Suppose we need the electron affinity of LaOF (half-Heusler) to be 1.234 eV, to within 0.004 eV. At which thickness of a film with (110) faces does that happen? Calculations with LDA in CP2K can tell us. For the geometry, the structures were taken as relaxed earlier with PBE. Keep in mind that runs can only be done at the following settings: 4.1, 6.1, 8.2 and 10.2 Å.

As a first run, we take 4.1 Å. This gives 1.520 eV.

Because we started at an extreme setting and the result was too high, there is only one direction left to go. Next comes 6.1 Å, which gives 1.234 eV. Since this lies within the tolerance, no further runs are needed.